The target was a mean nearest-neighbour distance of 2.099 Å, within 0.040 Å, and the candidates were 14 crystals of space group I4/mmm. I calculated them one at a time with PBE in VASP. Each candidate's mean atomic mass was known in advance and is given here.

```
candidate    mean atomic mass (u)
NaYBi                      106.96
BaMnPb2                    151.67
FeCo2Pd2                    77.31
AlNi2Se2                    60.46
Pb4P                       171.95
NiCu2Ag                     73.41
AlNi12SiGe2                 56.54
Cd4CCl4                     67.05
SrIn2Si2                    74.69
LuNi2Si2                    69.71
Li2PdH2                     24.46
Ag2Pt                      136.94
La12AlGaAs2                119.59
YSi2                        48.36
```

In earlier results for crystals of space group I4/mmm, the mean nearest-neighbour distance was mostly larger when the mean atomic mass was higher, which I used to pick the next candidate.

I started with SrIn2Si2, which gave 2.797 Å. Since the value was too high, I went for Li2PdH2, with a lower mean atomic mass of 24.46 u. It came out at 1.795 Å. From a linear estimate based on the last two results, the target corresponded to a mean atomic mass of roughly 39.70 u. The closest remaining candidate was YSi2, at 48.36 u, which gave 2.442 Å. After three runs, I stopped the search with nothing found. The target was 2.099 Å. The results and the search rule put the wanted mean atomic mass between 24.46 u and 48.36 u, and no candidate left untried had a mean atomic mass there. The nearest we got was Li2PdH2, with 1.795 Å.